Task: among 16 crystals that contain arsenic, find one with a minimum optical phonon frequency of 114.6 cm⁻¹ (tolerance 3.0 cm⁻¹). Method: PET-OMat-S, in UPET, one candidate per run. Bulk modulus of the candidates, from earlier calculations:

\begin{tabular}{lrr}
\hline
candidate & structure & bulk modulus (GPa) \\
\hline
Ga2InAs2P & I-4m2 & 60 \\
In5As4N & I-4m2 & 56 \\
B5SbAs3P & R3m & 124 \\
In4Sb2AsP & Pm & 44 \\
Y2AlCo2As & P4mm & 68 \\
AlGa2As3 & Imm2 & 62 \\
Al3As2P & Cmc2\_1 & 71 \\
Al3AsPN & Imm2 & 95 \\
Al3Ga2As4P & R3m & 67 \\
AlIn3BiAs3 & R3m & 44 \\
SrZrPd2As2 & R3m & 72 \\
ZnSiAs2 & I-42d & 67 \\
Ni2BiAs & P-6m2 & 106 \\
AlBAsN & R3m & 142 \\
Sc2ZrAs2Se2 & Pmmm & 83 \\
Ga6SbAs5 & Cm & 54 \\
\hline
\end{tabular}

Among crystals that contain arsenic, a higher bulk modulus has mostly gone with a higher minimum optical phonon frequency in earlier results. The choice of candidate follows this trend.

The first candidate is In4Sb2AsP. Its minimum optical phonon frequency: 39.2 cm⁻¹. Since the last result is too low, the next candidate has a higher bulk modulus: Ni2BiAs, at 106 GPa, giving 111.9 cm⁻¹. The result matches the target 114.6 cm⁻¹, so this is the crystal looked for. The search stops after two runs.